Here is the search for an effective electron mass of 2.124 mₑ, within 0.100 mₑ, among 11 crystals that contain hydrogen. The effective electron mass was calculated for one candidate at a time, with LDA in CP2K 2026.2. The crystal structures themselves come from an earlier relaxation with HSE06+D3. From earlier calculations, the band gap of each candidate is as follows:

\begin{tabular}{lrr}
\hline
candidate & structure & band gap (eV) \\
\hline
HgH6C2 & P2\_1/c & 4.20 \\
H4SeCN2 & Pmc2\_1 & 2.85 \\
H27C17S & P-1 & 2.65 \\
TeH27C17 & P-1 & 1.94 \\
PbH9C3Cl & P2\_1/m & 4.09 \\
H3SeC4 & P2\_1/c & 2.42 \\
H2C9S2I2N2 & P-1 & 1.43 \\
SnH9C3Cl & P2\_1/m & 4.93 \\
H2C5S2N2 & P2\_1/c & 1.79 \\
HgH4C3NCl2 & P-1 & 2.69 \\
H2C4NO & P2\_1/c & 3.20 \\
\hline
\end{tabular}

Within crystals that contain hydrogen, earlier results point to a smaller effective electron mass for those with a larger band gap in most cases, so I used that as a guide.

The search began with PbH9C3Cl, giving 0.767 mₑ.

The value falls short, which calls for a smaller band gap. H4SeCN2, with 2.85 eV, gave 2.036 mₑ.

This crystal fits the target, so no further candidates needed checking.